Finding the pressure that gives AlGaBN3 (P3m1) a target minimum direct gap

We looked for the pressure that brings the minimum direct gap of AlGaBN3 (P3m1) to 3.556 eV (tolerance 0.020 eV), calculating with PBEsol in PySCF. All structures were relaxed with PBE before these calculations. Calculations can only be run at the following settings: 0, 4, 8 and 12 GPa.

At 0 GPa the result is 3.208 eV. Starting from an extreme setting gave a value below the target. That leaves only the settings on one side, and 4 GPa comes next, at 3.331 eV. A straight line through the last two runs reaches the target at about 11.3 GPa. The nearest available setting is 12 GPa, which gives 3.542 eV. This is close enough to 3.556 eV, and the search ends after three runs.